Goal: find the pressure at which the volume per atom of LiNbO3 (R-3) reaches 10.174 Å³, within 0.060 Å³. Calculated with PET-OMAD-S in UPET. We can compute at 0, 4, 8 and 12 GPa and at no other settings.

First calculation at 0 GPa gives 11.027 Å³. The result is too high. From physics, pressure lowers the volume per atom. So the search goes to 4 GPa. It gives 10.520 Å³. From a straight line through the last two results: about 6.7 GPa. Nearest setting, 8 GPa, gives 10.152 Å³. Close enough to 10.174 Å³. Search done after three runs.